Finding the biaxial strain in the (11-20) plane that gives MgZnO2 (P3m1) a chosen strain normal to the plane

For MgZnO2 (P3m1), the question is at which biaxial strain in the (11-20) plane the strain normal to the plane reaches -1.75 %, within 0.20 %. Calculations with PBEsol+D3 in SIESTA answer it one run at a time. The calculations can only be carried out at a fixed set of settings, namely -1.5, -0.75, +0.75 and +1.5 %.

The search opens at +0.75 %, with a result of -0.91 %.

It is known that a crystal that is stretched in a plane usually gets thinner across it. Because the result obtained so far is too high, the next run uses +1.5 %, and it yields -1.67 %.

That result lies within the tolerance, and the search ends here, after two runs.